Selection from crystals that contain nickel by elastic constant C33

Calculations with PET-OMat-S in UPET 0.3.1 were used to find, among 11 crystals that contain nickel, one whose elastic constant C33 is 64.1 GPa, within 8.0 GPa. One candidate was calculated at a time.

The volume per atom of each candidate is known from earlier calculations and is listed below.

```
candidate     structure  volume per atom (Å³)
NbAl2Ni           I-4m2                14.819
Co3Ni3Ru2         P-4m2                11.675
Ni5Ru3Si2Ge2       P3m1                12.262
KEuNi2As2         P-3m1                22.242
GaCo2NiN         P4/mmm                10.597
SrNiCO2          P4/mmm                12.331
Ni3Cu3Si2          R-3m                11.315
NiAg2Sn            P3m1                18.073
TiAlNiCu           P4mm                13.289
MnCoNi6            R-3m                11.167
HfNiO3              R-3                11.503
```

Earlier results for crystals that contain nickel show that those with a larger volume per atom mostly have a lower elastic constant C33, and this was used to guide the choice of candidates.

1. The first calculation was done for NbAl2Ni and gave an elastic constant C33 of 177.1 GPa.
2. Too high a result was obtained, and the next candidate, NiAg2Sn, was picked for its larger volume per atom of 18.073 Å³. Its result is 130.2 GPa.
3. To bring the result down, KEuNi2As2 was taken next, as its volume per atom of 22.242 Å³ is larger. It gave 59.2 GPa.

This agrees with the target of 64.1 GPa within the tolerance, and the search was concluded with this crystal. In total, three runs were made.